# Finding the biaxial strain in the (0001) plane that sets the minimum direct gap of Si5Sn (P3m1)

At what biaxial strain in the (0001) plane does the minimum direct gap of Si5Sn (P3m1) reach 1.295 eV, to within 0.020 eV? We answer this with calculations using HSE06 in PySCF. All geometries were taken from earlier relaxations with r2SCAN. The calculations can be carried out only at the following settings: -2.4, -1.2, 0, +1.2 and +2.4 %.

We begin at −1.2 % and obtain 1.186 eV. The value is below the target. One run alone does not show the direction to move in, so we try +1.2 % next and obtain 0.964 eV. Drawing a straight line through the two most recent results, we expect the target near −2.4 %. We therefore run at −2.4 %, the closest setting to hand, and obtain 1.295 eV. The value is now close enough to 1.295 eV, and no further runs are needed.